### Finding a set minimum optical phonon frequency among crystals that contain nitrogen

Among 8 crystals that contain nitrogen, which one has a minimum optical phonon frequency of 483.59 cm⁻¹, within 7.00 cm⁻¹? r2SCAN+SOC calculations in the unnamed plane-wave code are run for one candidate at a time.

Known mean atomic mass for each candidate:

```
candidate	mean atomic mass (u)
InN (wurtzite)	64.4
BN (wurtzite)	12.4
Al4PN3 (P-43m)	22.6
AlN (wurtzite)	20.5
GaN (wurtzite)	41.9
Sc3InN4 (Cmmm)	38.2
Sc3AlN4 (Cmmm)	27.2
Sc3GaN4 (Cmmm)	32.6
```

For crystals that contain nitrogen, earlier results indicate that the minimum optical phonon frequency is mostly lower where the mean atomic mass is higher. The search uses this to decide which candidate to try.

Starting with AlN gives a minimum optical phonon frequency of 249.49 cm⁻¹.

Below the target. A lower mean atomic mass is needed, so BN comes next, with 12.4 u. Its result is 487.24 cm⁻¹.

That matches 483.59 cm⁻¹. Search done after two runs.